We vary the pressure for KTaO3 (cubic perovskite). The goal is a band gap of 2.45 eV, within 0.02 eV. The calculations use PBE in the unnamed code. Settings in between cannot be run. The allowed settings are -2, -1, 0, 1.8, 4.2, 9, 18, 30, 45 and 60 GPa.

The first run is at 0 GPa. It gives 2.17 eV. The result is below the target. We do not yet know the direction. A second run at 9 GPa gives 2.27 eV.

A linear estimate from the last two runs points to about 25.2 GPa. We take the nearest setting, 30 GPa. The result is 2.44 eV. The tolerance is met. The search took three runs in total.